## Locating a target band gap within crystals of space group C2/c

This search determines which of 12 crystals of space group C2/c reaches a band gap of 3.420 eV within 0.100 eV. The band gap is obtained with PBE in CP2K 2026.2, for one candidate per run.

The formation energy of each candidate, known from earlier calculations, is listed below.

| candidate | formation energy (eV/atom) |
|---|---|
| GaCuSi2O6 | −2.038 |
| NaInSi2O6 | −2.391 |
| Sc3InN4 | −1.394 |
| InCuSi2O6 | −1.926 |
| Li6Hf2O7 | −2.689 |
| AlCuSi2O6 | −2.348 |
| Y2C2N4O | −1.328 |
| ScAuO3 | −1.721 |
| BiVO4 | −1.746 |
| LiNbSe3 | −0.753 |
| GaAuS3 | −0.217 |
| AgSbS2 | −0.188 |

The choice is guided by earlier results for crystals of space group C2/c: in these, the band gap is mostly smaller where the formation energy is higher.

The search begins with LiNbSe3, which gives 0.000 eV.

To raise the result, Li6Hf2O7 is chosen, whose formation energy is lower (−2.689 eV/atom). Its value is 4.588 eV.

Joining the last two results by a straight line gives a formation energy of about −2.196 eV/atom for the target. The closest candidate left is AlCuSi2O6, at −2.348 eV/atom, which yields 2.548 eV.

A straight line through the last two results puts the target at a formation energy of about −2.494 eV/atom. Of the remaining candidates, NaInSi2O6 (−2.391 eV/atom) comes nearest. It gives 3.444 eV.

This crystal meets the criterion, which concludes the search.